Searching crystals that contain zirconium for a target mean nearest-neighbour distance

I searched 16 crystals that contain zirconium for a mean nearest-neighbour distance of 2.53 Å, allowing 0.02 Å either way, calculating one candidate at a time with PBE+D3(BJ) in VASP.

The table below gives the known mean atomic mass of every candidate.

| candidate | structure | mean atomic mass (u) |
|---|---|---|
| Zr2I3Br3 | Pm | 100.36 |
| Zr2CS2 | I4/mmm | 51.72 |
| ZrSnSe3S | Cm | 79.82 |
| ZrSe2 | I4_1/amd | 83.06 |
| ZrTaTe4 | P2/m | 130.43 |
| ZrHfSe2S2 | P-3m1 | 81.96 |
| ZrSnSe2S2 | Cm | 72.00 |
| Zr2TeSeS2 | Pm | 75.52 |
| ZrSe2 | CdI2 type | 83.06 |
| Zr2BrN2Cl | R3m | 54.30 |
| ZrTiSn3Se10 | Cm | 85.66 |
| ZrVS4 | P-3m1 | 45.07 |
| ZrHfTiSe6 | P3m1 | 87.93 |
| ZrHf2TiS8 | C2/m | 62.71 |
| ZrSnTe2S2 | P3m1 | 88.21 |
| ZrHfTiSe6 | Cm | 87.93 |

In my earlier results for crystals that contain zirconium, those with a higher mean atomic mass mostly also have a larger mean nearest-neighbour distance. I used this to guide the choice, but only within crystals that contain zirconium.

First I calculated ZrTiSn3Se10 and got 2.66 Å.

The value lies above the target, so I went on to ZrHf2TiS8, whose mean atomic mass is lower (62.71 u). It gave 2.49 Å.

From a linear estimate through the last two results, the target lies near a mean atomic mass of 68.11 u. The closest remaining candidate is ZrSnSe2S2, at 72.00 u. It gave 2.61 Å.

After three runs, I stopped the search without a match. Judging from the results so far and the rule that guided the search, the wanted crystal should have a mean atomic mass between 62.71 u and 72.00 u, but none of the untried candidates lies in that range. The closest result was that of ZrHf2TiS8, at 2.49 Å.